For Fe8Co5Pd3 (Cmm2) I look for the biaxial strain in the (001) plane at which the strain normal to the plane comes to -1.5 %, within 0.3 %, using PET-OMat-S calculations in UPET. The runs I have available cover -3, -1.5, +1.5 and +3 % and nothing in between.

Starting at -1.5 %, I find 1.5 %. Since the value is too high and a crystal that is stretched in a plane usually gets thinner across it, I shift to +3 %. The result there is -2.8 %.

From a straight line through the two latest points I estimate about +1.6 %. So I run at +1.5 %, the nearest setting available, and find -1.4 %. This is near enough to -1.5 %, and the search is finished.